For Si3Ge4Sn (Amm2), we look for the biaxial strain in the (001) plane that gives a volume per atom of 23.6 Å³ within 0.1 Å³, using r2SCAN calculations in VASP. Runs are possible only at -1.2, 0, +1.2 and +2.4 %, and the search therefore stays within this set.

Starting at 0 %, we find 23.0 Å³. The current value is too low. Since stretching a crystal usually gives it more volume, the search moves to +1.2 %, which gives 23.4 Å³.

Since the last step helps but does not reach the target, we move on to +2.4 % and find 23.7 Å³. That meets the tolerance, so no further run is needed. We interpolate between the runs and find 23.6 Å³ at about +2.00 %.

The table that follows gives the complete list of runs, ordered as we perform them.

| strain (%) | volume per atom (Å³) |
|---|---|
| 0 | 23.0 |
| 1.2 | 23.4 |
| 2.4 | 23.7 |